The aim is to find, among 8 films with (010) faces that contain germanium, one with a work function of 4.369 eV, within 0.020 eV. Candidates are calculated one after another with r2SCAN in VASP 6.6.1.

Known values of the mean nearest-neighbour distance, from earlier calculations, are listed for each candidate below.

```
candidate      crystal structure    film  mean nearest-neighbour distance (Å)
Na6ZnGe2(010)               C2/m   5.2 Å                                 2.69
HfTiSiGe(010)             P2_1/m   7.4 Å                                 2.54
WMoSi3Ge(010)               Amm2   6.8 Å                                 2.54
CoNiSiGe(010)             Pmc2_1   5.8 Å                                 2.24
MoSiGe(010)                 Fdd2   4.4 Å                                 2.51
Ti2SiGe(010)                C2/m   9.1 Å                                 2.61
TiNiGe2(010)              Pmn2_1  11.5 Å                                 2.46
Cu2GeSe3(010)               Imm2  11.7 Å                                 2.35
```

Earlier results for films with (010) faces that contain germanium show that those with a larger mean nearest-neighbour distance mostly have a smaller work function. This guides the choice of the next candidate.

For a start, Na6ZnGe2(010) is taken. Its work function is 2.247 eV. The value lies below the target, so the next candidate needs a smaller mean nearest-neighbour distance. Cu2GeSe3(010), with 2.35 Å, gives 4.777 eV. The value lies above the target, so the next candidate needs a larger mean nearest-neighbour distance. TiNiGe2(010), with 2.46 Å, gives 4.043 eV. Given the rule of the search and the results of three runs, the wanted mean nearest-neighbour distance should be between 2.35 Å and 2.46 Å. No candidate that has not yet been tried has a value in that span, so the search ends without a match. The best result was 4.043 eV, for TiNiGe2(010).